## Adjusting the mean nearest-neighbour distance of TaNbW2C2N2 (Pmm2) by biaxial strain in the (001) plane

The question addressed here is which biaxial strain in the (001) plane gives TaNbW2C2N2 (Pmm2) a mean nearest-neighbour distance of 2.2243 Å, with a tolerance of 0.0010 Å. The answer is obtained from PBEsol calculations in VASP 6.6.1. Runs can be carried out at 0, +1.5, +3 and +4.5 % only.

Starting at 0 %, the value obtained is 2.1974 Å. At this stage the result is too low. It is known that stretching a crystal usually moves its atoms apart. The search therefore moves to +1.5 %, where the calculated value is 2.2091 Å. On a linear estimate from the last two runs, the target lies near +3.4 %. The closest setting available is +3 %, and the result there is 2.2179 Å. From the last two points, a linear estimate puts the target at roughly +4.1 %. Using +4.5 %, the nearest available setting, the calculation gives 2.2239 Å. This value agrees with the target of 2.2243 Å within the tolerance, so no further run is required.

The table below lists each of the runs described above in the sequence in which they were carried out.

| strain (%) | mean nearest-neighbour distance (Å) |
|---|---|
| 0 | 2.1974 |
| 1.5 | 2.2091 |
| 3 | 2.2179 |
| 4.5 | 2.2239 |